Which of these 8 crystals that contain iridium reaches a degree of spin polarisation near the Fermi level of 30.41 %, to within 1.00 %? Candidates were calculated one by one, SCAN in VASP 6.6.1. Structures were not relaxed at this level but taken from a PBEsol relaxation.

For guidance, the known mean atomic mass of every candidate is listed below.

\begin{tabular}{lrr}
\hline
candidate & structure & mean atomic mass (u) \\
\hline
CoIr & P-3m1 & 126 \\
Al2CoIr & P4/mmm & 76 \\
Ir2Pb2O5 & P4/mmm & 98 \\
Sr2IrS2O2 & I4/mmm & 66 \\
NdIr3B2 & P6/mmm & 124 \\
Fe2NiIr & P2/m & 91 \\
Co3Ir & Cu3Au type & 92 \\
VCo2Ir2Ge & P-6m2 & 104 \\
\hline
\end{tabular}

For crystals that contain iridium, previous results show a trend: higher mean atomic mass, mostly lower degree of spin polarisation near the Fermi level. The choice of candidates follows it.

The calculated degree of spin polarisation near the Fermi level of VCo2Ir2Ge, the first candidate, is 11.19 %. Too low. Moving to a lower mean atomic mass, I ran Al2CoIr (mean atomic mass 76 u) and got 33.99 %. Above target, so the next candidate has a higher mean atomic mass: Co3Ir at 92 u. It gives 29.77 %. That is close enough to 30.41 % to be within the tolerance, so this crystal is the one sought.